This entry determines, by calculations with PBE in GPAW 26.7.0, the share of In replaced by Al that brings the volume per atom of InAs (zinc blende) to 27.8 Å³ within 0.3 Å³. The available runs are limited to the settings 0, 25, 50, 75 and 100 %.

The initial run is made at 0 % and gives 29.4 Å³.
At the extreme setting used first, the value was too high. This leaves only the settings on one side to be tried. The run at 50 % gives 26.3 Å³.
From the last two runs, a linear estimate puts the target at about 26 %. At 25 %, the nearest setting to this, the result is 27.8 Å³.
The result meets the target within the tolerance, and the search stops here, after three runs.